Sought is the biaxial strain in the (0001) plane at which SiGe (P-3m1) has a density of 3.699 g/cm³, within 0.010 g/cm³. Calculations with r2SCAN in GPAW 26.7.0 are used. The settings available for runs are limited to 0, +1, +2 and +3 %.

At +1 %, a value of 3.831 g/cm³ is obtained. It is known that stretching a crystal usually lowers its density. With the current value too high, +2 % was therefore chosen next, and 3.765 g/cm³ was obtained. A straight line through the last two runs reaches the target at about +3.0 %. The nearest available setting is +3 %, which gives 3.702 g/cm³. This result lies within the tolerance of the target value, so no further runs were made.